Tuning the in-plane stress of GaCuS2 (R-3m) by biaxial strain in the (0001) plane

We search for the biaxial strain in the (0001) plane that brings the in-plane stress of GaCuS2 (R-3m) to 4.306 GPa, with a tolerance of 0.500 GPa. Each run uses SevenNet-l3i5 in SevenNet. The choice of settings is limited to -3, -1.5, +1.5 and +3 %.

At -1.5 %, the first calculation yields -2.349 GPa. The value so far is too low. Since more stretching needs more tensile stress, the next run uses +1.5 %. It gives 2.138 GPa. The last two runs define a line that meets the target near +2.9 %. Running at +3 %, the nearest setting, gives 4.085 GPa. The result lies within the tolerance, and the target of 4.306 GPa is met after three runs.

All runs from this section are collected in the following table in the order they were carried out.

| strain (%) | in-plane stress (GPa) |
|---|---|
| -1.5 | -2.349 |
| 1.5 | 2.138 |
| 3 | 4.085 |